Identification of a crystal with a prescribed mean nearest-neighbour distance among crystals of space group Pm-3m

Which of 12 crystals of space group Pm-3m has a mean nearest-neighbour distance of 3.3709 Å, within 0.0400 Å, is examined here with MACE-MPA-0 in MACE, the mean nearest-neighbour distance being calculated for one candidate at a time. The mean atomic mass is already known for each candidate and is listed in the following table.

| candidate | mean atomic mass (u) |
|---|---|
| Ba4TeSe3 | 114.2 |
| Ti3InN | 54.5 |
| Hf3CrN4 | 80.4 |
| Y3AlN | 61.5 |
| Cr4CN3 | 32.8 |
| Ga4PN3 | 44.0 |
| Zr3TaC4 | 62.8 |
| Mn3ZnN | 48.8 |
| Ge4Se3S | 69.9 |
| MgCd3O4 | 53.2 |
| La3YN4 | 70.2 |
| Rb3AuO | 93.9 |

For crystals of space group Pm-3m, it is known from earlier results that the mean nearest-neighbour distance is mostly larger where the mean atomic mass is higher. This relation served as a guide in the search.

The search is begun with Ge4Se3S, giving 2.8081 Å.

To raise the result, a crystal with a higher mean atomic mass is selected: Ba4TeSe3 (114.2 u). Its calculation yields 3.3899 Å.

This crystal is therefore the one that was sought, and the search was concluded after two runs.